# Tuning the density of SrHfTiPbO6 (Pmmm) by biaxial strain in the (001) plane

This study addressed the biaxial strain in the (001) plane required for a density of 7.803 g/cm³ in SrHfTiPbO6 (Pmmm), within 0.030 g/cm³. The density was calculated with PET-OMAD-S+D3(BJ) using UPET. Only the settings -3, -1.5, 0, +1.5 and +3 % were available for the calculations.

The first run, at 0 %, gave 8.118 g/cm³. The next step followed from the fact that stretching a crystal usually lowers its density. Given that the value so far was too high, +1.5 % was evaluated and produced 7.968 g/cm³. A linear estimate from the last two runs placed the target near +3.1 %. The run at +3 %, the closest available setting, yielded 7.820 g/cm³. This value fell within the tolerance, so the search was concluded after three runs.